Among 11 crystals that contain strontium, a volume per atom of 23.6 Å³, within 0.6 Å³, is sought. Each candidate is calculated in turn with PBEsol in CP2K. For all candidates the mean atomic mass is known and listed below.

```
candidate           mean atomic mass (u)
SrAlGa (P-6m2)                      61.4
Sr2PdS3 (Immm)                      63.0
SrGe2PbO6 (P4/mmm)                  53.6
SrCaTi2O6 (P4mm)                    31.9
SrPtSi3 (I4mm)                      73.4
SrCaRu2O6 (Imm2)                    42.6
SrHfO3 (Pnma)                       62.8
SrCa2O3 (Immm)                      36.0
Sr4Te3Se (Pm-3m)                   101.5
Ba2SrTi3O9 (P3m1)                   43.3
Sr2ZrTiO6 (Amm2)                    41.0
```

Among crystals that contain strontium, those with a higher mean atomic mass have mostly had a larger volume per atom in earlier results, and the search uses this. For Sr4Te3Se, the first candidate, the volume per atom is 35.0 Å³. This is too high, so the next candidate has a lower mean atomic mass: Sr2PdS3, with 63.0 u. It gives 23.4 Å³. This is within the tolerance, and the search stops at this crystal after two runs.